The volume per atom of La2Ti3NiO10 (I-4m2) as a function of biaxial strain in the (110) plane: work so far

We want to find the biaxial strain in the (110) plane at which the volume per atom of La2Ti3NiO10 (I-4m2) comes to 11.79 Å³, to within 0.03 Å³, using PBEsol calculations in VASP 6.6.1. We can run the calculation at -1.5, 0, +1.5 and +3 %, but not at settings between these values.

The first run, at +3 %, gives 12.02 Å³. Our current value was too high. Physics helps here: stretching a crystal usually gives it more volume. That fixes the side of the next setting, +1.5 %, and the run there gave 11.79 Å³. The value is within the tolerance, and we stopped the search at this point, after two runs in total.